Among 10 crystals that contain tin, I searched for one with a mean nearest-neighbour distance within 0.040 Å of 1.975 Å, calculating the candidates one at a time with vdW-DF-cx in SIESTA. The known mean atomic mass of the candidates is as follows.

| candidate | mean atomic mass (u) |
|---|---|
| MgZn2Sn3O6 (P3m1) | 50.6 |
| ZrGe2SnO8 (P-1) | 40.3 |
| SnPbO3 (P4/mbm) | 74.8 |
| ZnSnO3 (Amm2) | 46.4 |
| TiSnS4 (P2/m) | 49.1 |
| Sn4Te5S3 (Pm) | 100.8 |
| CuAuSn8 (C222) | 121.0 |
| VGe2Sn (P-4m2) | 78.7 |
| SnB4C2 (R3m) | 26.6 |
| Mg2Sn (antifluorite) | 55.8 |

I relied on a trend seen in earlier results for crystals that contain tin: where the mean atomic mass is higher, the mean nearest-neighbour distance is mostly larger as well.

My first calculation was for Sn4Te5S3. The result is 2.805 Å. Too high, so I looked for a lower mean atomic mass and took ZnSnO3 (46.4 u). The result is 1.994 Å. The candidate ZnSnO3 gives 1.994 Å and meets the target of 1.975 Å, after two runs.